The aim is to find the biaxial strain in the (100) plane at which the volume per atom of Sb4Te3S3 (C2/m) comes to 28.437 Å³, within 0.040 Å³. Calculations with MACE-MPA-0+D3(BJ) in MACE 0.3.16 are used for this. The runs are restricted to the settings -1.5, -0.75, 0, +0.75 and +1.5 %. Intermediate values cannot be computed.

At 0 %, the first calculation yields 28.638 Å³. As stretching a crystal usually gives it more volume, and the present result is too high, the setting -0.75 % lies on the appropriate side. Its run gives 28.427 Å³.

The target is 28.437 Å³, and this result falls within the tolerance. The search ends after two runs. Interpolating between the runs gives about -0.714 % for a value of exactly 28.437 Å³.